There are 8 crystals that contain indium to choose from. We look for one with a density of 5.86 g/cm³, within 0.04 g/cm³. The density is calculated with PET-MAD-S 1.6 in UPET 0.3.1, one candidate at a time. The following table gives the known mean atomic mass of every candidate.

| candidate | structure | mean atomic mass (u) |
|---|---|---|
| In12CuAg2Au | Pmm2 | 115.9 |
| Ga3In3SbAs5 | Cm | 87.5 |
| ScAl3In4N8 | Cm | 43.6 |
| AlIn4BAs5P | Cm | 75.2 |
| Ga5InN6 | Cm | 45.6 |
| AlInBiAs | P3m1 | 106.4 |
| GaIn3Sb4 | P-43m | 112.7 |
| AlGaInP3 | Imm2 | 50.7 |

Among crystals that contain indium, a higher mean atomic mass mostly goes with a higher density. This is known from earlier results. It guides the choice of candidates.

The first candidate is ScAl3In4N8. Its density comes out as 5.44 g/cm³.

The last result is too low. We therefore try AlGaInP3, whose mean atomic mass of 50.7 u is higher. This gives 3.82 g/cm³.

The value for AlGaInP3 is further from the target than before. The mean atomic mass alone does not decide the outcome. We keep searching. We are below the target. Next is AlInBiAs, with a higher mean atomic mass of 106.4 u. Its result is 5.84 g/cm³.

AlInBiAs gives 5.84 g/cm³, which is within the tolerance. The search is complete after three runs.